For 10 films with (10-10) faces, the task is to find one whose surface energy equals 0.559 J/m² within 0.060 J/m², by calculating the surface energy of single candidates in SevenNet 0.13.0 with SevenNet-0. For each candidate, the mean nearest-neighbour distance has been obtained in earlier calculations. These values are listed here.

| candidate | crystal structure | film | mean nearest-neighbour distance (Å) |
|---|---|---|---|
| MgTe(10-10) | wurtzite | 15.8 Å | 2.7771 |
| PtPb(10-10) | NiAs type | 11.2 Å | 2.8200 |
| TiGaNi(10-10) | P-62m | 5.8 Å | 2.4649 |
| CoCu(10-10) | NiAs type | 6.5 Å | 2.4521 |
| GaCuO2(10-10) | P6_3/mmc | 5.2 Å | 1.8750 |
| ZrHf2C3(10-10) | P-3m1 | 5.7 Å | 2.1728 |
| AlCo(10-10) | R-3m | 3.9 Å | 2.3540 |
| CrPdSb2(10-10) | P-3m1 | 3.5 Å | 2.6759 |
| Fe2Si(10-10) | P-3m1 | 10.2 Å | 2.3347 |
| CuPt(10-10) | R-3m | 6.3 Å | 2.5827 |

Earlier results for films with (10-10) faces show that those with a larger mean nearest-neighbour distance mostly have a lower surface energy. This is used to guide the choice of candidates.

A first calculation for MgTe(10-10) gave a surface energy of 0.282 J/m². As the last result is too low, CrPdSb2(10-10), with a smaller mean nearest-neighbour distance (2.6759 Å), was calculated next and gave 0.562 J/m². This crystal reproduces 0.559 J/m² within the tolerance and is therefore the one that was looked for.